Which share of Mg replaced by Cd gives MgAg (CsCl type) a lattice parameter a of 3.2812 Å? A deviation of up to 0.0010 Å is accepted. The lattice parameter a is calculated with PBEsol in Quantum ESPRESSO 7.5. Runs are possible only at 0, 25, 75 and 100 %.

The first run, at 75 %, gives 3.2995 Å.
This is too high. With a single run the direction is unknown, so we test 25 % and get 3.2871 Å.
A linear estimate from the last two points gives about 1 %. We run the closest available setting, 0 %, and get 3.2814 Å.
Close enough to the target of 3.2812 Å. The search ends after three runs.